For Si2N2O (Cmc2_1), we search for the biaxial strain in the (001) plane that brings the volume per atom to 12.189 Å³, allowing a deviation of 0.040 Å³. All runs use SevenNet-l3i5+D3(BJ) in SevenNet 0.13.0. Only the following settings are available for runs: 0, +1, +2 and +3 %.

At +1 %, the starting point, the result is 12.106 Å³.

The value so far is too low. Since stretching a crystal usually gives it more volume, the next setting should be +2 %. The run at +2 % gives 12.302 Å³.

No setting meets the target of 12.189 Å³. Its value lies between the results for the neighbouring settings +1 % and +2 %, but both miss the tolerance. The nearer one is +1 %, which gives 12.106 Å³. Interpolating linearly between them, the target would be reached at about +1.4 %.